The aim is to find which of 14 crystals of the CsCl type that contain indium has a mean nearest-neighbour distance of 3.616 Å, within 0.020 Å. The mean nearest-neighbour distance is calculated with PBEsol in GPAW 26.7.0, one candidate at a time.

The following table gives the known mean atomic mass of every candidate.

```
candidate	mean atomic mass (u)
InAg	111
InTe	121
LaIn	127
InGe	94
InBr	97
InNi	87
BaIn	126
InPd	111
InSe	97
InBi	162
AlIn	71
InF	67
InS	73
InSn	117
```

Earlier results for crystals of the CsCl type that contain indium indicate that the mean atomic mass and the mean nearest-neighbour distance mostly rise together. Candidates with a higher mean atomic mass are therefore expected to have a larger mean nearest-neighbour distance. The first candidate is InBr, whose mean nearest-neighbour distance comes out as 3.350 Å. The result lies below the target, so the search turns to BaIn, whose mean atomic mass of 126 u is higher. Its calculated value is 3.621 Å. This is close enough to the target of 3.616 Å, and the search among the crystals ends here.